Target: a band gap of 2.253 eV ± 0.005 eV for MgPb2TeO6 (Fm-3m). Setting varied: biaxial strain in the (001) plane. Method: PBE in GPAW. Runs are available only at -0.5, 0, +0.5 and +1 %.

The search starts at 0 %, where the value is 2.236 eV. Too low, but one run gives no direction. A second run at -0.5 % yields 2.250 eV. The search is complete after two runs, since this value is within the tolerance.